This search runs through 16 crystals of three elements one at a time, calculating the effective electron mass with PBE in Elk 10.4.9, until one gives 0.508 mₑ within 0.020 mₑ. The crystal structures were relaxed beforehand with PBEsol.

Known values of the minimum direct gap, from previous calculations, for all candidates:

```
candidate                  minimum direct gap (eV)
Sc3C2Cl (P-3m1)                               0.43
YAlN2 (P-4m2)                                 2.26
ScInN2 (R-3m)                                 2.58
CaZrO3 (cubic perovskite)                     3.66
ZnSiN2 (R-3m)                                 2.87
Sr3PCl3 (Pm-3m)                               1.57
Al3As2P (P3m1)                                2.17
HfPbO3 (cubic perovskite)                     2.48
AlInP2 (P-4m2)                                1.76
NbInO4 (P-4m2)                                2.37
MgZnSe2 (P3m1)                                1.70
LuAlP2 (P3m1)                                 1.80
CsCaF3 (cubic perovskite)                     7.31
LaAlP2 (P3m1)                                 0.96
Li2ZrN2 (P-3m1)                               2.41
YAlN2 (R-3m)                                  2.09
```

Among crystals of three elements, a larger minimum direct gap has mostly gone with a larger effective electron mass in earlier results. The search uses this as a guide.

First, YAlN2 (R-3m) is calculated. Result: 0.317 mₑ. The value is too low. The candidate CaZrO3 has a larger minimum direct gap, 3.66 eV, and its result is 0.516 mₑ. The search ends with this crystal.